12 crystals that contain oxygen are candidates. Goal: density 4.624 g/cm³ within 0.090 g/cm³. The density of each is computed in turn with PBEsol in Quantum ESPRESSO.

The mean atomic mass of each candidate is already known:

| candidate | mean atomic mass (u) |
|---|---|
| LiSnO3 (P4mm) | 34.73 |
| TiGa3O6 (R3) | 35.30 |
| Al3GaO6 (R32) | 24.67 |
| RbLaSi2O6 (P4/mmm) | 37.65 |
| Li4TiO4 (Cmcm) | 15.51 |
| LiCr4AsO8 (I-4m2) | 29.85 |
| Mg2Mn3O8 (C2/m) | 26.26 |
| AlGaIn2O4 (P-3m1) | 48.79 |
| BiPO4 (Cmcm) | 50.66 |
| CdO (P4_2/mnm) | 64.20 |
| ZrHf2SiO8 (Cmmm) | 50.36 |
| Sc4CuAg3O8 (R-3m) | 43.44 |

The choice relies on earlier results for crystals that contain oxygen: where the mean atomic mass is higher, the density is mostly higher.

First candidate: TiGa3O6. Its density is 5.855 g/cm³. A candidate with a lower mean atomic mass should bring the value down. The next one is Al3GaO6, whose mean atomic mass is 24.67 u, and it gives 4.614 g/cm³. This crystal satisfies the search for 4.624 g/cm³. Total: two runs.